This search covers 14 crystals that contain aluminium. The target is a volume per atom of 9.46 Å³, within 0.50 Å³. We run PBE in the unnamed plane-wave code for one candidate at a time. Below is the mean atomic mass of each candidate. These values are already known.

```
candidate  structure  mean atomic mass (u)
ScAlN2          P3m1                    25
AlN             P3m1                    20
AlGeSbH2       P-6m2                    45
BeAl6           Cmmm                    24
Al3Cu           Cmmm                    36
Al3BP4        Pmn2_1                    27
Al3C          I4/mmm                    23
AlIn2B2As         Cm                    59
Al3InSb4        Pmm2                    85
AlNi4          P-6m2                    52
AlC        NiAs type                    19
AlNi       CsCl type                    43
Ti3Al3Cu2     P4/mmm                    44
ScAl3           Amm2                    31
```

We use a trend from earlier results. In crystals that contain aluminium, a higher mean atomic mass usually comes with a larger volume per atom. We start with AlN. Its volume per atom comes out as 10.66 Å³. The result is too high, so we go to a lower mean atomic mass. The next candidate is AlC (mean atomic mass 19 u). We get 9.73 Å³. So this crystal is the one we wanted. We stop.